Isotropic strain as a route to a target minimum direct gap in SnSe2 (CdI2 type)

At which isotropic strain does the minimum direct gap of SnSe2 (CdI2 type) reach 1.21 eV, within 0.04 eV? Calculations with PBE+D3(BJ) in the unnamed code answer this. Runs could be performed at -3.35, -1.14, 0, +2.85 and +5.02 % and at no other settings.

A first calculation at +5.02 % gives 0.30 eV.

With the first run placed at the extreme end of the range and its result too low, the search could only move in one direction. 0 % was therefore tried next, giving 0.82 eV.

A straight line through the last two runs reaches the target at about -3.8 %. The nearest available setting is -3.35 %, which gives 1.20 eV.

Since this is within the tolerance of the target value, the search was complete after three runs.